Target: a density of 6.36 g/cm³ for Ge3C (P3m1), within 0.03 g/cm³. The pressure is varied. Runs use LDA in GPAW. Runs are available only at 0, 4, 8 and 12 GPa.

First run: 0 GPa, giving 5.74 g/cm³. The value is too low, and pressure raises the density. So 4 GPa comes next. It gives 5.96 g/cm³. A straight line through the last two runs reaches the target at about 11.3 GPa. The nearest setting available is 12 GPa. It gives 6.34 g/cm³. This meets the target of 6.36 g/cm³. No further runs.